### Finding the share of S replaced by Te that gives GeSnS4 (I-4) the wanted volume per atom

We look for the share of S replaced by Te that gives GeSnS4 (I-4) a volume per atom of 27.57 Å³, within 0.50 Å³. Each run is a PET-MAD-S 1.6+D3(BJ) calculation in UPET 0.3.1. You can run the calculation at 0, 25, 50, 75 and 100 %, but at no other setting.

At 50 %, the first run gives 30.43 Å³. Too high. With only one run, the direction is unknown. So we try 75 % next and get 32.52 Å³. A straight line through the last two runs reaches the target at about 16 %. The nearest available setting is 25 %. It gives 27.86 Å³. At 25 % we get 27.86 Å³. This meets the target of 27.57 Å³. It took three runs.